## Pressure needed to reach a target density in CoNi2Si6 (Immm)

For CoNi2Si6 (Immm), the question is which pressure gives a density of 5.268 g/cm³, within 0.010 g/cm³. Calculations with PBEsol, run in VASP, are used to answer it. Calculations are available only at the following settings: 0, 2.5, 5 and 10 GPa.

The search starts at 0 GPa, and the value there is 5.005 g/cm³. The value so far is too low. Since pressure raises the density, the next setting to try is 2.5 GPa, which gives 5.073 g/cm³. From the last two runs, a linear estimate places the target at roughly 9.7 GPa. The next run is at 10 GPa, the closest available setting, and yields 5.262 g/cm³. That result is close enough to the target of 5.268 g/cm³, and no further runs are needed.